Goal: find which of 11 films with (110) faces comes to an electron affinity of 1.05 eV, within 0.10 eV. I ran rSCAN in GPAW, one candidate after another. I used structures that had already been relaxed with PBEsol. The table below gives the band gap of each candidate, taken from earlier calculations.

```
candidate     crystal structure              film  band gap (eV)
Na2Te(110)         antifluorite            10.2 Å           2.56
AlP(110)            zinc blende             5.8 Å           0.59
LiH(110)              rock salt            12.6 Å           3.41
CdTe(110)           zinc blende            11.4 Å           1.72
GeS2(110)                 I-42d             9.8 Å           2.26
GaP(110)            zinc blende             9.6 Å           1.22
SiGe(110)           zinc blende  11.7 Å, H-capped           1.20
Ge(110)                 diamond   8.0 Å, H-capped           1.21
ZnSnAs2(110)              I-42d             8.3 Å           0.64
GaCuSe2(110)              I-42d             7.9 Å           1.39
LiCl(110)             rock salt             9.0 Å           5.71
```

In earlier results for films with (110) faces, the electron affinity is mostly smaller when the band gap is larger. This trend guides the choice.

I began with Ge(110) and got 3.44 eV.

To bring the value down I chose LiH(110), with a larger band gap (3.41 eV). It gives 1.12 eV.

This crystal is the match, and the search is finished after two runs.